Finding the pressure that gives Si5Ge3 (Cmm2) a target band gap

Calculations with HSE06 in VASP 6.6.1 are used to find out at which pressure the band gap of Si5Ge3 (Cmm2) equals 0.982 eV, to within 0.006 eV. The crystal structures used here were relaxed beforehand with PBE. Calculations are possible at 0, 2, 4 and 6 GPa. Settings in between these values are not covered.

The first run, at 6 GPa, gives 0.866 eV. With the first run at the edge of the available settings already too low, the search can only continue in one direction. It proceeds to 2 GPa, where the result is 0.943 eV. A straight line through the last two runs reaches the target at about 0.0 GPa. The nearest available setting is 0 GPa, which gives 0.982 eV. The search is complete after three runs, because this value is within the tolerance.

All of the runs from the steps above are collected here in the order they were carried out.

<table>
<tr><th>pressure (GPa)</th><th>band gap (eV)</th></tr>
<tr><td>6</td><td>0.866</td></tr>
<tr><td>2</td><td>0.943</td></tr>
<tr><td>0</td><td>0.982</td></tr>
</table>